### Selection of a crystal by shortest interatomic distance from crystals of space group Pm-3m

The aim was to find which of 14 crystals of space group Pm-3m had a shortest interatomic distance of 1.932 Å, within 0.040 Å. The shortest interatomic distance was calculated with PBE in the unnamed code, one candidate at a time.

The known values of mean atomic mass for the candidates were:

```
candidate  mean atomic mass (u)
Ir                       192.22
Pd                       106.42
Ba3PtC                   123.82
Mo                        95.95
LaB6                      29.11
Ru                       101.07
Cr                        52.00
Mg3SnO                    41.52
Cs3AuS                   125.55
Mn3SiN                    41.38
Cu3N                      51.16
W3N4                      86.79
CaB6                      14.99
Mn3GeN                    50.29
```

The choice of candidates followed earlier results for crystals of space group Pm-3m, in which a higher mean atomic mass mostly came with a larger shortest interatomic distance. The search started with Mn3SiN, for which the result was 1.860 Å. Since the value was below the target, the search moved to a higher mean atomic mass with Mn3GeN, at 50.29 u, which gave 1.882 Å. The value lay below the target. Cr, with a higher mean atomic mass of 52.00 u, was calculated next and gave 2.341 Å. This was too high, so a crystal with a lower mean atomic mass came next: Cu3N, with 51.16 u. It gave 1.913 Å. This was the crystal that had been looked for, and the search ended.